# Finding the share of Ni replaced by Ru at which NiSi2 (fluorite) has the required density

The aim is to find the share of Ni replaced by Ru at which the density of NiSi2 (fluorite) comes to 4.8 g/cm³, within 0.1 g/cm³, using PET-OMat-S calculations in UPET. The accessible settings are limited to 0, 25, 50, 75 and 100 %, and no intermediate values can be run.

Starting at 75 %, the result is 5.5 g/cm³. Too high so far. With only one run the direction is unknown, so 50 % is tried next and gives 5.3 g/cm³. The last step went the right way but not far enough, so the next run is at 0 %, further on. It gives 4.8 g/cm³. This is within the tolerance of the target, and the search ends.